## Screening crystals that contain tin for a wanted band gap

We have 16 crystals that contain tin and want the one whose band gap is 4.3 eV, within 0.2 eV. Each candidate gets its own G0W0@r2SCAN calculation in VASP, one after another. All crystal structures had been relaxed with HSE06 before these calculations were run. The table below gives the mean atomic mass, which we already have for each candidate.

| candidate | structure | mean atomic mass (u) |
|---|---|---|
| Si5SnN8 | Pm | 26.5 |
| Cu2ZnSnS4 | I-4 | 54.9 |
| Zr3SnO8 | Immm | 43.4 |
| ZrSn3O8 | Immm | 47.9 |
| SnO2 | Pa-3 | 50.2 |
| Li8GeSnO8 | Amm2 | 20.8 |
| Li8SiSnO8 | Amm2 | 18.4 |
| CdSn5S6 | C2/m | 74.9 |
| SnO2 | P4_2/nmc | 50.2 |
| CdSnO3 | R-3 | 55.8 |
| CdCu2SnSe2S2 | Pc | 72.5 |
| SiSn | P6_3mc | 73.4 |
| ZrSnO4 | P-4m2 | 45.7 |
| SnS | Pnma | 75.4 |
| SnS | Cmcm | 75.4 |
| TiSnO4 | I-4m2 | 38.4 |

Earlier results for crystals that contain tin show that a higher mean atomic mass mostly goes with a smaller band gap, and we use that to pick the next candidate.

Beginning with Cu2ZnSnS4, we get a band gap of 0.9 eV.

We're below the target, so we pick Li8GeSnO8, whose mean atomic mass of 20.8 u is lower. That gives 6.1 eV.

Following a straight line through the last two results lands at a mean atomic mass near 32.6 u. TiSnO4, at 38.4 u, is the nearest remaining match, and it gives 4.2 eV.

This is the one we wanted, and the search ends after three runs.